Using PBE in VASP 6.6.1, I calculate the shear modulus of 15 crystals of space group Imm2 that contain phosphorus one by one until one comes to 22.76 GPa, within 3.00 GPa.

From earlier calculations I already know the formation energy of every candidate:

```
candidate    formation energy (eV/atom)
Ga2InAsP2                         -0.32
Al4GaAs2P3                        -0.53
Ga2InP3                           -0.35
Ga3SbAsP                          -0.26
In5AsP4                           -0.23
Ga5SbP4                           -0.33
Ga3SbP2                           -0.29
In3SbAsP                          -0.17
Nb2AsP                            -0.86
AlGa2AsP2                         -0.45
Al3Ga2As2P3                       -0.49
TaVP2                             -0.87
Ga2InAs2P                         -0.32
Al5SbAs3P                         -0.42
Al2GaP3                           -0.56
```

I choose the candidates using a trend from earlier results: among crystals of space group Imm2 that contain phosphorus, the shear modulus is mostly lower where the formation energy is higher.

My first calculation is for AlGa2AsP2, which gives 46.37 GPa.

Since the value is too high, I move to Ga3SbAsP, whose formation energy is higher at -0.26 eV/atom. The result is 37.49 GPa.

Too high. The next candidate should have a higher formation energy, so I pick In3SbAsP (-0.17 eV/atom), which gives 24.00 GPa.

This is the crystal I was looking for, so the search ends after three runs.